# Finding the biaxial strain in its plane that gives BiSbSe3 (single layer) the wanted mean nearest-neighbour distance

At which biaxial strain in its plane does the mean nearest-neighbour distance of BiSbSe3 (single layer) reach 2.887 Å, within 0.001 Å? Calculations with PBE in GPAW are used to find out. Runs can be performed at 0, +1, +2 and +3 % and at no other settings.

The search begins at 0 %, which gives 2.861 Å. So far the result is too low. It is known that stretching a crystal usually moves its atoms apart. The search therefore moves to +2 %, which gives 2.878 Å.

A linear estimate from the last two results puts the target near +3.1 %. The closest setting available, +3 %, gives 2.886 Å. This meets the tolerance. The search is complete.